# Setting the mean nearest-neighbour distance of LiBiO3 (R-3c) through adjustment of the pressure

This section determines, by PBEsol calculations in the unnamed code, the pressure that brings the mean nearest-neighbour distance of LiBiO3 (R-3c) to 1.9111 Å with a tolerance of 0.0030 Å. Calculations can be run only at the following settings: 0, 2.5, 5 and 7.5 GPa.

The first run, at 0 GPa, gives 1.9488 Å. The value so far is too high. Since pressure usually brings the atoms closer together, the next setting lies on the side this indicates, and 2.5 GPa gives 1.9293 Å. On a linear estimate from the two most recent runs, the target lies near 4.8 GPa. A run at 5 GPa, the nearest available setting, gives 1.9124 Å. That lies within tolerance of the target of 1.9111 Å, and the search stops after three runs.